### Identifying, among crystals of the WC type, a crystal with a given lattice parameter c

The question is which of 12 crystals of the WC type has a lattice parameter c of 4.8685 Å, within 0.0800 Å. The lattice parameter c is calculated with MACE-MPA-0 in MACE 0.3.16, one candidate at a time.

The table below gives the known mean atomic mass of every candidate.

| candidate | mean atomic mass (u) |
|---|---|
| InSb | 118.3 |
| TiN | 30.9 |
| AgSn | 113.3 |
| MgCo | 41.6 |
| TiIn | 81.3 |
| FePd | 81.1 |
| GeS | 52.3 |
| CoAg | 83.4 |
| AlN | 20.5 |
| ZrN | 52.6 |
| AgRu | 104.5 |
| VAl | 39.0 |

The choice was guided by earlier results for crystals of the WC type, in which a higher mean atomic mass usually accompanied a larger lattice parameter c. For FePd, the first crystal calculated, the lattice parameter c is 4.3539 Å. Since the value falls short of the target, the next candidate is AgRu, whose mean atomic mass is higher at 104.5 u. Its result is 4.8169 Å. This crystal is therefore the one that was sought, and the search ended there.